## HfS2 (CdI2 type): the strain along [0001] under uniaxial stress that gives a wanted band gap

We searched for the strain along [0001] under uniaxial stress that brings the band gap of HfS2 (CdI2 type) to 0.970 eV within 0.001 eV, using LDA in FLEUR. These calculations use structures relaxed with HSE06+D3. The possible settings are -2, -1, 0, +1 and +2 %, and no others.

First result: 0.932 eV, at -1 %.

That is too low, and one run does not show which way to go, so a second run follows at -2 %. It gives 0.893 eV.

From a straight line through the last two runs, the estimate is 0.0 %. The run at 0 %, nearest to it, gives 0.970 eV.

This lies close enough to the target of 0.970 eV, and the search is complete after three runs.